The aim here is to find the biaxial strain in the (001) plane for which ZrHfTi2Mo2N6 (Pm) has a mean nearest-neighbour distance of 2.104 Å, within 0.001 Å, using r2SCAN calculations in VASP 6.6.1. Runs are limited to -2, -1, 0, +1 and +2 %, and no intermediate settings are available.

The initial calculation at +1 % yields 2.118 Å. So far the value is too high. It is known that stretching a crystal usually moves its atoms apart. The search therefore moves to -1 %, which gives 2.109 Å. A linear estimate from the last two results places the target near -2.1 %. We therefore run at -2 %, the closest available setting, and obtain 2.104 Å. The deviation from the target is now within the tolerance. In all, three runs were made.